Adjustment of biaxial strain in the (100) plane to reach a prescribed in-plane stress for HfTiN2 (P4/mmm)

Sought is the biaxial strain in the (100) plane at which HfTiN2 (P4/mmm) has an in-plane stress of 3.0 GPa, within 0.6 GPa. Calculations with PBEsol in VASP are used. Runs are restricted to -1, -0.5, +0.5 and +1 %, and no other settings can be used.

Starting at -0.5 %, the result is -3.1 GPa.

It is known that more stretching needs more tensile stress. With the current value too low, +0.5 % was therefore chosen next, and 3.0 GPa was obtained.

With this, 3.0 GPa is matched within the tolerance after two runs, and the search is closed.